I want the biaxial strain in the (111) plane at which the mean nearest-neighbour distance of SrTe (rock salt) reaches 3.304 Å, within 0.002 Å. I calculate it with LDA in GPAW 26.7.0. Only 0, +1.2, +2.4 and +3.6 % can be computed, so I stay with those.

At 0 % the result is 3.263 Å. So far the result is too low. I know that stretching a crystal usually moves its atoms apart. That points to +1.2 %, and there I got 3.276 Å.

The last two points, joined by a straight line, put the target near +3.8 %. Closest available: +3.6 %. It gives 3.304 Å. This is close enough to 3.304 Å. The search ends after three runs.